**Tuning the band gap of Al4Ga4AsP7 (P3m1) by strain along [0001] under uniaxial stress**

At what strain along [0001] under uniaxial stress is the band gap of Al4Ga4AsP7 (P3m1) equal to 1.89 eV, within 0.01 eV? GLLB-SC calculations in GPAW give the answer. Structures had been relaxed with PBEsol before these calculations. Calculations can be done at -1, -0.5, 0, +0.5 and +1 % and at no other setting.

The search starts at 0 %, with a result of 1.98 eV. Too high. One point gives no direction, so the next run is at +0.5 %, with 1.94 eV. By a straight line through the last two points, the target lies at about +1.12 %. +1 % is the nearest setting and gives 1.89 eV. The result lies within the tolerance, so no further run is needed.